Target density in crystals of space group P4/mmm

The search looks among 10 crystals of space group P4/mmm for one with a density of 3.5 g/cm³ ± 0.3 g/cm³. Candidates are calculated one by one with MACE-MPA-0 in MACE.

The mean atomic mass of each candidate is known in advance:

```
candidate,mean atomic mass (u)
CaLiMg2,23.91
Mg2TaPt3,135.80
Cs2LaTa2O8,68.82
BaTi3O6,37.69
Ni4Cu5Pt,74.76
TiAg3,92.87
Mn2InAu,105.42
Ti5Ni3,51.93
BaSrBiSb5,130.34
Hf3GeO8,61.34
```

Within crystals of space group P4/mmm, earlier results link a higher mean atomic mass to a higher density in most cases. Candidates are chosen with this in mind. The first candidate is Mn2InAu, with a density of 10.2 g/cm³. That is too high, so a crystal with a lower mean atomic mass comes next: BaTi3O6, with a mean atomic mass of 37.69 u. It gives 5.1 g/cm³. Too high. Next is CaLiMg2, whose mean atomic mass is lower at 23.91 u. Result: 1.5 g/cm³. Based on the results so far and the search rule, the wanted crystal should have a mean atomic mass between 23.91 u and 37.69 u. None of the untried candidates lies in this range. The closest result was that of BaTi3O6, at 5.1 g/cm³.